A worked search: density across crystals that contain oxygen

Here we search among crystals. There are 9 crystals that contain oxygen to choose from. We want a density of 6.803 g/cm³ (within 0.100 g/cm³). Each calculation uses VASP with PBEsol and covers one candidate. To guide the choice, we use the mean atomic mass. It is known for all candidates, as listed below.

```
candidate	structure	mean atomic mass (u)
LiAuO4	P4/mmm	44.65
BeCd2O3	Amm2	46.97
TiPdO3	I4/mcm	40.46
GeSn3O8	Immm	46.40
La2BrClO2	P4mm	70.86
HfO2	rutile	70.16
SnSiO4	P-42_1m	35.13
PbHNO4	P1	40.89
IrO2	Pa-3	74.74
```

We can use a trend seen in crystals that contain oxygen. Those with a higher mean atomic mass mostly have a higher density.

Our first calculation is for GeSn3O8. It gives 6.699 g/cm³. With the result below the target, the search moved to BeCd2O3, whose mean atomic mass is higher at 46.97 u, and obtained 6.818 g/cm³. This crystal is the one we were looking for.